**Adjusting the lattice parameter c of Al2Ga2P3N (R3m) by pressure**

This section follows a search for the pressure at which the lattice parameter c of Al2Ga2P3N (R3m) equals 36.2284 Å within 0.0300 Å, using MACE-MPA-0 in MACE. We cannot choose the setting freely, because runs are possible only at 0, 1.5, 3 and 6 GPa.

The search begins at 0 GPa, where the value is 36.4317 Å.
As pressure usually shortens the lattice parameters, and the present value is too high, the search moves towards 1.5 GPa. With this setting we obtain 36.2432 Å.
The value of 36.2432 Å at 1.5 GPa lies within the tolerance, so the search is complete after two runs.